**The minimum direct gap of Ge (P4_32_12) as the thickness of a hydrogen-capped film with (100) faces is varied**

This section finds the thickness of a hydrogen-capped film with (100) faces that gives Ge (P4_32_12) a minimum direct gap of 1.588 eV, within 0.020 eV. All runs used LAK as implemented in VASP. All structures were first relaxed with r2SCAN. Only 5.9, 8.9, 11.9 and 14.8 Å are available as settings for the runs.

At 14.8 Å, the result is 1.500 eV. The result of the first run was too low. That run used a setting at the end of the range, so only one side was left to search. With 8.9 Å, the value was 1.655 eV.

Between 8.9 Å and 14.8 Å the result crosses the target, so the next setting is 11.9 Å. It gives 1.579 eV. This lies within the tolerance, which ends the search after three runs.

We list the runs in the table below. They appear in the order in which they were made.

```
thickness (Å),minimum direct gap (eV)
14.8,1.500
8.9,1.655
11.9,1.579
```